The question is this. At what biaxial strain in the (0001) plane does the effective hole mass of Li2ZrWO6 (R3) reach 2.106 mₑ, within 0.010 mₑ? We answer it with vdW-DF-cx calculations in SIESTA. Structural relaxation was done first, with PBEsol, not with the method used for the values here. Runs are only possible at -1.5, -1, -0.5 and 0 %.

At -0.5 %, the starting point, the value is 2.148 mₑ. The value is above the target. To find out which way to move, we add a run at 0 %. This gives 2.250 mₑ.

This is worse, not better. So we switch to the other side, at -1 %. There the value is 2.101 mₑ. This is within the tolerance, so the search ends. If the runs are interpolated, exactly 2.106 mₑ falls at about -0.947 %.